At which strain along [100] under uniaxial stress does AlGa4As5 (Imm2) have a volume per atom of 22.880 Å³, within 0.020 Å³? The calculations below, done with PBEsol in GPAW, answer this. The setup allows runs at -2.25, -1.5, -0.75 and 0 % and at no other settings.

Starting at −2.25 % gives 22.749 Å³. The value so far is too low. Since stretching a crystal usually gives it more volume, the next run was −0.75 %, which gave 22.931 Å³. The linear estimate from the last two runs is about −1.17 %. The closest setting available is −1.5 %, giving 22.841 Å³. No setting reaches the target of 22.880 Å³ within the tolerance. The target lies between the results for −1.5 % and −0.75 %, which are neighbouring settings, but neither result is close enough. The closest is −1.5 %, at 22.841 Å³. A straight line between the two results reaches 22.880 Å³ at about −1.18 %.